Calculations with PBE in VASP 6.6.1 are run on 10 crystals of space group Imm2 that contain phosphorus, one after the other, until one has a formation energy of -0.124 eV/atom within 0.020 eV/atom.

The following table gives the volume per atom of every candidate. The values come from earlier calculations.

\begin{tabular}{lr}
\hline
candidate & volume per atom (Å³) \\
\hline
In3SbAsP & 30.687 \\
Ta3AsP2 & 16.462 \\
Ga2InAs2P & 24.544 \\
Zn3Ge3P4F4 & 19.194 \\
Ga2InP3 & 22.589 \\
In5SbP4 & 28.206 \\
Al6BAs6P & 21.721 \\
In8Sb6AsP & 34.293 \\
AlGa2Sb2P & 26.731 \\
Al2InP3 & 22.510 \\
\hline
\end{tabular}

Among crystals of space group Imm2 that contain phosphorus, earlier results link a larger volume per atom to a higher formation energy in most cases. We use this to choose.

First candidate: Zn3Ge3P4F4. Result: -0.720 eV/atom. Too low. Next is In8Sb6AsP, whose volume per atom is larger at 34.293 Å³. The result is -0.123 eV/atom. That is within the tolerance, so this crystal is the one sought. The search took two runs.